**Which of the crystals that contain gallium reaches a target Debye temperature**

The aim is to find, among 11 crystals that contain gallium, a crystal with a Debye temperature of 375 K within 20 K. Candidates are calculated one after another with PET-OMAD-S in UPET.

The known values of the mean atomic mass for all candidates are as follows.

| candidate | structure | mean atomic mass (u) |
|---|---|---|
| Al4GaIn5Sb8As2 | C2 | 94 |
| AlGaIn2Sb4 | P-42m | 102 |
| GaInS3 | Cc | 56 |
| Ga4AsP3 | P-43m | 56 |
| GaBP2 | P-4m2 | 36 |
| Li2AlGaTe4 | I-4 | 78 |
| ZrHf3Ga2 | Fmm2 | 128 |
| BaZnGaPt | R3m | 117 |
| Ga2InAs2P | P3m1 | 73 |
| GaAlN2 | Pmn2_1 | 31 |
| Sc3AlGaN5 | Cmcm | 30 |

The choice here is guided by earlier results for crystals that contain gallium: a higher mean atomic mass mostly comes with a lower Debye temperature.

The first candidate is GaAlN2, and its Debye temperature comes out as 708 K.

The result lies above the target. The next candidate therefore has a higher mean atomic mass: Ga2InAs2P, at 73 u, which gives 287 K.

This is too low, so a crystal with a lower mean atomic mass is tried next: Ga4AsP3, whose mean atomic mass is 56 u. It gives 368 K.

With this result, the search has found its crystal after three runs.